For AlBPN (P3m1), the strain along [11-20] under uniaxial stress is sought at which the band gap comes to 0.973 eV (within 0.007 eV). Calculations with LDA in SIESTA 5.4.2 were used for this. Calculations can be carried out at -1, -0.5, 0, +0.5 and +1 % only.

A first calculation was made at +1 %, giving 1.117 eV.
0 % was taken next, giving 1.109 eV. This follows because the first run, made at an extreme setting, was too high, so only settings on one side were left.
The direction was correct but the step was too short. At -1 %, further along, 0.976 eV is obtained.
With this, the tolerance is satisfied and the search was stopped.